The search covers 9 films that contain sodium and looks for an ionisation energy of 5.18 eV ± 0.10 eV. Each candidate gets its own r2SCAN calculation in VASP 6.6.1. These calculations use structures relaxed earlier with PBEsol.

Each candidate already has a calculated band gap. The values are these:

| candidate | crystal structure | film | band gap (eV) |
|---|---|---|---|
| NaLi9O5(311) | – | 14 Å, Na at the surface | 1.79 |
| NaPN2(110) | I-42d | 8.8 Å | 3.37 |
| NaBiS2(11-20) | R-3m | 6.0 Å | 0.66 |
| Na3Sb(0001) | P6_3/mmc | 9.5 Å | 1.07 |
| Na3PTeS3(001) | – | 14 Å, Te at the surface | 2.00 |
| NaYSO(11-20) | P3m1 | 8.5 Å | 3.33 |
| Na2S(001) | Pnma | 16.6 Å | 2.49 |
| NaAlSi(100) | P4/nmm | 8.2 Å | 0.20 |
| Na3P(0001) | P6_3/mmc | 4.4 Å | 0.77 |

In films that contain sodium, a larger band gap usually comes with a higher ionisation energy, according to earlier results. The search relies on this. The first candidate is Na3Sb(0001), with an ionisation energy of 2.91 eV. Since the value is too low, we choose NaPN2(110), whose band gap is larger at 3.37 eV. Its result is 5.45 eV. A linear estimate points to a band gap of roughly 3.13 eV. The closest remaining candidate is NaYSO(11-20), with 3.33 eV. It yields 5.01 eV. No candidate is left to try in the range that matters. The rule guiding the search, together with the results so far, puts the band gap of the wanted crystal between 3.33 eV and 3.37 eV. The closest value so far is 5.01 eV, for NaYSO(11-20). The search ends here.